## Matching a wanted minimum direct gap among crystals that contain sulfur

We look among 8 crystals that contain sulfur for a minimum direct gap of 0.636 eV, within 0.060 eV. The minimum direct gap is computed for a single candidate at a time, using PBE in GPAW 26.7.0.

For each candidate, the formation energy comes from earlier calculations. They are listed here.

| candidate | formation energy (eV/atom) |
|---|---|
| Zn4TeSe2S (Pm) | −0.6392 |
| SnS2O6 (Pa-3) | −1.2100 |
| ZnPb2S3 (P3m1) | −0.4791 |
| Ga4Te2SeS (Pm) | −0.3956 |
| Ge3TeSeS (P3m1) | −0.1696 |
| Na2In2S3 (C2/m) | −0.8538 |
| Na4SnS4 (P-42_1c) | −0.9847 |
| Al4Te2SeS (Pm) | −0.4953 |

Among crystals that contain sulfur, a higher formation energy mostly goes with a smaller minimum direct gap, according to earlier results. The search uses this to pick the next candidate.

First up is Al4Te2SeS, with a minimum direct gap of 1.546 eV.

The result is above the target. We turn to a crystal with a higher formation energy: Ge3TeSeS, at −0.1696 eV/atom. Its result is 0.586 eV.

The result is within the tolerance of the target value. This crystal is the answer.